At what biaxial strain in its plane does VSnSe3S (single layer) arrive at a film height of 3.123 Å, give or take 0.005 Å? The search below answers this with PBEsol calculations in GPAW. Because runs can only be performed at -1.6, -0.8, 0, +0.8 and +1.6 %, the question comes down to choosing among these settings.

The search begins at -0.8 %, where the result is 3.109 Å.

The result lies below the target. To find out which way to go, a second run is made at 0 %, and it gives 3.088 Å.

On a linear estimate, the target lies at about -1.33 %. The nearest setting that can be used is -1.6 %, and it gives 3.125 Å.

That is within the tolerance, so the search ends there, after three runs.